Using SevenNet-l3i5 in SevenNet 0.13.0, we calculate the Young's modulus of 11 crystals that contain calcium one after another until one reaches 152 GPa within 4 GPa.

Earlier calculations provide the formation energy for every candidate, as the following table shows.

```
candidate     structure  formation energy (eV/atom)
SrCaZr2O6          Imm2                       -3.23
BaCaZr2O6          Pmm2                       -3.18
Ca9Ge2SnO3        P-3m1                       -1.59
Sr2CaMgC4O12         Pm                       -2.20
CaZn3O4           P-43m                       -1.74
Ca2HfRuO6          C2/m                       -2.57
CaZn2SnO4          C2/m                       -1.53
SrCaCu2S4        P4/mmm                       -1.03
Ca4AgAuO6          C2/m                       -1.96
CaHfSO2          P4/mmm                       -2.66
CaLi2ZrS4            Pc                       -1.59
```

In earlier results for crystals that contain calcium, the Young's modulus is mostly lower where the formation energy is higher. This guides which candidate we examine next. A first calculation for Sr2CaMgC4O12 gives 66 GPa. The value falls short of the target, and we choose SrCaZr2O6, whose formation energy is lower at -3.23 eV/atom. It gives 186 GPa. A linear estimate from the last two points suggests a formation energy near -2.94 eV/atom. The closest remaining candidate is BaCaZr2O6, at -3.18 eV/atom, giving 152 GPa. With this result, the search finds the crystal that matches the target of 152 GPa.